This memo sets out a search for the biaxial strain in the (110) plane giving Ba2YNbO6 (Fm-3m) a maximum zone-centre phonon frequency without LO shift of 797.20 cm⁻¹ within 2.00 cm⁻¹, using PBE calculations in VASP. The settings that can be calculated are -1.5, -0.75, 0, +0.75 and +1.5 %. Values in between cannot be run.

We began at 0 %, which gives 777.29 cm⁻¹. The result falls short of the target, but one run cannot show the trend. A second run at +0.75 % gives 765.32 cm⁻¹. A straight line through the last two runs suggests −1.25 %. The nearest setting that can be used is −1.5 %, giving 798.03 cm⁻¹. The value falls within tolerance, which concludes the search after three runs.

For reference, all runs are tabulated below in chronological order.

| strain (%) | max. phonon at Γ, no LO shift (cm⁻¹) |
|---|---|
| 0 | 777.29 |
| 0.75 | 765.32 |
| −1.5 | 798.03 |